For KTaO3 (cubic perovskite), the volume per atom should reach 11.55 Å³, within 0.05 Å³. The pressure needed is found with LDA in GPAW. Calculations are available only at 0, 5, 10, 15 and 20 GPa.

The first result, at 0 GPa, is 12.30 Å³.

5 GPa comes next and gives 12.03 Å³. It was chosen because the value so far is too high and pressure lowers the volume per atom.

By a straight line through the last two points the target lies at about 13.9 GPa. The run at 15 GPa, nearest to it, gives 11.58 Å³.

The search therefore ends, since the result is within the tolerance.